### Screening crystals of space group Cmmm that contain carbon by density

One at a time, candidates from 8 crystals of space group Cmmm that contain carbon are calculated with HSE06 in the unnamed code until one shows a density of 5.7 g/cm³, within 0.3 g/cm³. The search can draw on the mean atomic mass of each candidate, already known and given in the table below.

| candidate | mean atomic mass (u) |
|---|---|
| ZrTi3C4 | 35.4 |
| Zr3VC4 | 46.6 |
| ZrTa3C4 | 85.3 |
| Zr4C3O | 52.1 |
| ZrNb3C4 | 52.2 |
| Hf4C3O | 95.7 |
| ZrHf3C4 | 84.3 |
| Hf4CN3 | 96.0 |

Earlier results for crystals of space group Cmmm that contain carbon show that those with a higher mean atomic mass mostly have a higher density. This relation guides the choice among the candidates.

The calculation for the first candidate, ZrHf3C4, yields 11.1 g/cm³.

The value exceeds the target, so the search moves to a lower mean atomic mass, taking Zr3VC4 (46.6 u). Its result is 6.6 g/cm³.

The last two results, joined by a straight line, point to a mean atomic mass of about 39.1 u. The next candidate is ZrTi3C4, whose mean atomic mass of 35.4 u comes closest, and it gives 5.5 g/cm³.

The value matches 5.7 g/cm³ within the tolerance, so this is the crystal sought.